Objective: find the pressure at which the lattice parameter c of Ni2Cu3Pd4Sn3 (P3m1) reaches 10.635 Å, within 0.006 Å. Method: r2SCAN calculations in VASP. The set of permitted settings is 0, 2, 4 and 6 GPa. Runs outside this set are not possible.

The first run, at 6 GPa, gives 10.598 Å. Pressure usually shortens the lattice parameters. With the value too low, this points to 4 GPa as the next setting. Result: 10.638 Å. The target of 10.635 Å is met within tolerance, and the search stops here.